Screening crystals that contain copper by effective electron mass

Calculations with r2SCAN in the unnamed code are used, one candidate at a time, to find which of 9 crystals that contain copper reaches an effective electron mass of 0.706 mₑ, allowing 0.050 mₑ.

Values of the band gap from earlier calculations are available for all candidates and are shown below.

| candidate | structure | band gap (eV) |
|---|---|---|
| Ga2Cu2Se3S | C2 | 0.73 |
| Ga2Cu2Te3S | C2 | 0.77 |
| Li2CuPS4 | I-4 | 2.39 |
| Ga2CuAgTeSe3 | P1 | 0.58 |
| LuCuSeS | I4_1md | 1.26 |
| ScAlCu2O4 | P-3m1 | 2.20 |
| Cd3Cu2Sn3O8 | C2 | 0.61 |
| CuPb2TeO6 | I4/m | 1.03 |
| AlIn2Cu3O6 | C2/m | 1.08 |

Among crystals that contain copper, a larger band gap has generally gone together with a larger effective electron mass in earlier results, which helps to decide which candidate to try. First to be calculated is Ga2Cu2Se3S, which comes out at 0.101 mₑ. To bring the result up, a crystal with a larger band gap is needed, and LuCuSeS, with a band gap of 1.26 eV, gives 0.923 mₑ. The last two results, taken on a straight line, point to a band gap of about 1.12 eV, so AlIn2Cu3O6 is chosen, whose band gap of 1.08 eV is closest among those left. It gives 0.543 mₑ. The search ends here without a match. Taken together, the results so far and the rule that guided the search place the band gap of the wanted crystal between 1.08 eV and 1.26 eV, yet none of the untried candidates falls in that range. The closest value found was that of AlIn2Cu3O6, at 0.543 mₑ.